Goal: find which of 9 crystals that contain boron has a density of states near the Fermi level of 0.71 states/eV per atom, within 0.02 states/eV per atom. Candidates are calculated one at a time with PBEsol in SIESTA. Structures come from an earlier relaxation with LDA. The mean atomic mass is available for all candidates:

```json
[
  {"candidate": "Fe3NiB2 (Fmm2)", "mean atomic mass (u)": 41},
  {"candidate": "MnPd3B2C2 (P-6m2)", "mean atomic mass (u)": 52},
  {"candidate": "MnRu3B2C2 (P-6m2)", "mean atomic mass (u)": 50},
  {"candidate": "LuNi2B2C (I4/mmm)", "mean atomic mass (u)": 54},
  {"candidate": "NiMo2B2 (Immm)", "mean atomic mass (u)": 54},
  {"candidate": "Al3BSb4 (R3m)", "mean atomic mass (u)": 72},
  {"candidate": "MnRh3B2C2 (P-6m2)", "mean atomic mass (u)": 51},
  {"candidate": "MnNi3B2C2 (P-6m2)", "mean atomic mass (u)": 35},
  {"candidate": "MnAu3B2C2 (P-6m2)", "mean atomic mass (u)": 86}
]
```

Earlier results show that for crystals that contain boron the mean atomic mass and the density of states near the Fermi level mostly move in opposite directions: a higher mean atomic mass, a lower density of states near the Fermi level. The choice follows this rule. LuNi2B2C comes first and gives 0.48 states/eV per atom. Below target. The next candidate, Fe3NiB2, has a lower mean atomic mass of 41 u and gives 0.76 states/eV per atom. Above target. The next candidate, MnRh3B2C2, has a higher mean atomic mass of 51 u and gives 0.28 states/eV per atom. Too low. We move to a lower mean atomic mass and take MnRu3B2C2 (50 u), which gives 0.71 states/eV per atom. The target of 0.71 states/eV per atom is met, and the search ends with this crystal.